Zn2TeSe (P3m1): setting the mean nearest-neighbour distance by means of biaxial strain in the (11-20) plane

The biaxial strain in the (11-20) plane is varied until the mean nearest-neighbour distance of Zn2TeSe (P3m1) equals 2.489 Å to within 0.001 Å. Each run is a calculation with Stillinger-Weber in LAMMPS 22 Jul 2025. Calculations are available only at the following settings: -1.5, -1, -0.5 and 0 %.

Starting at 0 %, the value obtained is 2.510 Å. With the value too high, the relation that stretching a crystal usually moves its atoms apart determines the side on which to continue. The run at -0.5 % returns 2.503 Å. On a linear estimate from the last two runs, the target lies near -1.50 %. The closest setting available is -1.5 %, and the result there is 2.489 Å. As this lies within the tolerance, the search terminates here.